Selection from crystals of space group P2/m by lattice parameter a

Using VASP with HSE06, the lattice parameter a was computed candidate by candidate to find which of 16 crystals of space group P2/m comes to 7.642 Å within 0.090 Å.

The mean atomic mass is already known for every candidate and is listed below.

```
candidate    mean atomic mass (u)
ScAg2AsS4                      58
Cd4SiSnO8                      52
ScInAg2S4                      63
YScAlInN4                      41
BaSrPb4                       176
HfCd4SiO8                      56
YSc2InN4                       44
ScAg2SbS4                      64
Pb3TeSe2                      151
ScAg2BiS4                      75
Ca2Mg4Se3S3                    43
InAgSO                         68
GaInAg2O4                      58
Pb4TeSeS2                     137
Sc2AlInN4                      36
Cd4SiGeO8                      48
```

Among crystals of space group P2/m, a higher mean atomic mass has mostly gone with a larger lattice parameter a in earlier results, and the choice of candidates follows this trend.

Calculation starts with YScAlInN4, which gives 5.442 Å. Below target. Next is Pb3TeSe2, chosen for its higher mean atomic mass (151 u), with the result 7.703 Å. This crystal is therefore the one sought, and the search ends here.